At which biaxial strain in the (001) plane does the density of CdCu2SnO4 (C2/m) come to 6.28 g/cm³, within 0.01 g/cm³? We answer this with PBEsol calculations in GPAW 26.7.0. The settings we can compute are limited to -2, -1, 0, +1 and +2 %.

To begin with, we calculate at -1 % and get 6.39 g/cm³. The value so far is too high. Since stretching a crystal usually lowers its density, the next setting to try is +1 %, which gave 6.28 g/cm³. This meets the target of 6.28 g/cm³ within the tolerance, so no further runs are needed.